The aim is to find the share of Hg replaced by Zn at which Hg3Te2S (P3m1) has a volume per atom of 32.361 Å³, within 0.300 Å³. Method: r2SCAN in VASP. Calculations can be done at 0, 11.1, 44.4, 77.8 and 100 % and at no other setting.

The search starts at 77.8 %, with a result of 26.845 Å³. Too low. One point gives no direction, so the next run is at 44.4 %, with 29.084 Å³. Still short of the target after a step in the right direction. At 0 % the result is 32.347 Å³. The result lies within the tolerance, so no further run is needed.